## Searching crystals of space group Fm-3m for a wanted elastic constant C12

Here we search among 8 crystals of space group Fm-3m for one with an elastic constant C12 of 81.1 GPa, within 4.0 GPa. Each candidate is calculated in turn with HSE06 in VASP 6.6.1.

Earlier calculations provide the volume per atom of every candidate. We collect them in the following table.

| candidate | volume per atom (Å³) |
|---|---|
| Ca2NbAlO6 | 11.218 |
| Sr2NbAlO6 | 11.739 |
| Rb2PtCl6 | 28.887 |
| K2PtCl6 | 27.132 |
| Cs2PtCl6 | 32.031 |
| Sr2YFeO6 | 12.931 |
| Sr2LuFeO6 | 12.703 |
| Ba2TiPbO6 | 13.964 |

Previous results for crystals of space group Fm-3m point to a simple trend, in which those with a larger volume per atom mostly have a lower elastic constant C12. The choice of candidates follows this trend.

Cs2PtCl6 goes first, with an elastic constant C12 of 6.7 GPa.

Too low, so we move to a smaller volume per atom and try Sr2YFeO6 (12.931 Å³). Its result is 77.7 GPa.

This crystal meets the target of 81.1 GPa within the tolerance, which ends the search after two runs.